## How the shear strain between [001] and [110] is chosen to give SrBrF (P4/nmm) a wanted band gap

At which shear strain between [001] and [110] does the band gap of SrBrF (P4/nmm) come to 5.13 eV, within 0.01 eV? This is found out here by a series of calculations with LDA, carried out in SIESTA. Calculations can be run only at the following settings: 0, +1.8, +3.6 and +5.4 %.

At 0 %, the first run gives 5.24 eV.
A value that is too high was found at the first setting, which lies at the edge of the available range. All remaining candidates are on one side of it. +3.6 % is therefore chosen, and the result is 5.18 eV.
The next setting is found with a straight line through the last two runs, which meets the target at about +6.6 %. At +5.4 %, the nearest setting available, a value of 5.13 eV is obtained.
This meets the target: at +5.4 %, a value of 5.13 eV is obtained.